The question here is at which share of Cd replaced by Hg the transverse speed of sound of CdTe (zinc blende) reaches 1.15 km/s, within 0.02 km/s. I answered it with PET-OMAD-S calculations in UPET. Results can be computed for 0, 25, 50, 75 and 100 %, but not for any other setting.

At 0 %, the first run gives 1.53 km/s. A value above the target at the end of the range leaves only one direction open. The run with 25 % comes next and gives 1.40 km/s. A straight line through the last two runs reaches the target at about 73 %. The nearest available setting is 75 %. It gives 1.16 km/s. This value is close enough to 1.15 km/s. No further runs are needed.